Which of the crystals that contain germanium meets a target band gap?

This study searches 11 crystals that contain germanium for a band gap of 4.811 eV within 0.200 eV. Each candidate is evaluated in turn with TASK as implemented in GPAW. Structural relaxation was carried out beforehand at the r2SCAN level.

The table below lists the previously known mean atomic mass of each candidate.

```
candidate   structure  mean atomic mass (u)
ZnGeO3            R-3                  37.2
SiGe3C4         P-43m                  36.8
Zr2SiGeO8         I-4                  34.3
Mg3ZnGe2O8       R-3m                  29.4
ZnCu2GeSe4      I-42m                  72.6
GeSnC2             Cm                  53.8
SiGeO4         P2_1/c                  27.5
HfGeO4           Cmmm                  52.5
Mg2GeSnO6          R3                  33.6
SiGe2            P3m1                  57.8
SiGeO4           Cmmm                  27.5
```

For crystals that contain germanium, earlier data suggest that the band gap is mostly smaller where the mean atomic mass is higher, which is used to direct the search. The first candidate, Mg3ZnGe2O8, gives a band gap of 4.164 eV. The result is below the target, so SiGeO4 (P2_1/c), with a lower mean atomic mass of 27.5 u, is calculated next and gives 4.803 eV. The result agrees with 4.811 eV within the tolerance, so this crystal is the one sought.